We search for the thickness of a film with (0001) faces that brings the minimum direct gap of CdSnO3 (R-3) to 2.03 eV, with a tolerance of 0.03 eV. Each run uses LDA in Quantum ESPRESSO 7.5. The choice of settings is limited to 4.9, 9.9, 14.8 and 19.7 Å.

The search begins at 9.9 Å, with a result of 1.73 eV. The result falls short of the target. A second run at 4.9 Å is needed to see the trend, and it yields 2.03 eV. The result lies within the tolerance, and the target of 2.03 eV is met after two runs.